This section locates the share of Cd replaced by Mg at which the calculated entropy at 298 K of CdO (rock salt) equals 16.53 J/(K·mol of atoms), within 1.00 J/(K·mol of atoms). All runs use PBEsol in VASP 6.6.1. Runs can be carried out only at 0, 50, 75 and 100 %, with no intermediate settings.

Starting from 75 %, the calculation gives 19.68 J/(K·mol of atoms). Too high, but a single point leaves the direction open, so a second run follows at 50 %. It yields 24.67 J/(K·mol of atoms).

A straight line through the last two runs reaches the target at about 91 %. The nearest available setting, 100 %, gives 13.70 J/(K·mol of atoms). Neither 75 % nor 100 %, which are neighbours in the set of available settings, reaches the target of 16.53 J/(K·mol of atoms) within the tolerance, although their results lie on opposite sides of it. 100 % gives the closest value, 13.70 J/(K·mol of atoms). A linear estimate places the target at roughly 88 %.